The aim is to find, among 8 crystals that contain gallium, a crystal whose minimum direct gap equals 3.0 eV to within 0.1 eV. Candidates are evaluated successively by rev-vdW-DF2 calculations with VASP. All calculations were performed on structures previously relaxed at the r2SCAN level. The following table gives the known mean atomic mass for all candidates.

| candidate | structure | mean atomic mass (u) |
|---|---|---|
| Ga2BP3 | Cmc2_1 | 40.5 |
| AgGaS2 | I-42d | 60.4 |
| Ga2O3 | R-3c | 37.5 |
| AlGaAu2O4 | R-3m | 69.3 |
| ScGa3C3 | P6_3/mmc | 41.5 |
| Sc3GaO6 | R3 | 30.1 |
| AlGa3InP5 | R3m | 50.6 |
| AlGa2As3 | P3m1 | 65.2 |

The choice of the next candidate is informed by earlier results for crystals that contain gallium, in which the minimum direct gap tends to be smaller where the mean atomic mass is higher.

The search starts with AlGa2As3, which gives 0.7 eV.

With the result too low, Ga2BP3 is selected for its lower mean atomic mass (40.5 u). Its calculated value is 1.5 eV.

The value lies below the target. The next candidate, Sc3GaO6, has a lower mean atomic mass of 30.1 u and gives 4.4 eV.

A linear estimate from the two most recent results suggests a mean atomic mass of approximately 35.1 u. The nearest remaining candidate is Ga2O3, with 37.5 u, which yields 3.0 eV.

Accordingly, this is the crystal in question, and the search ends here.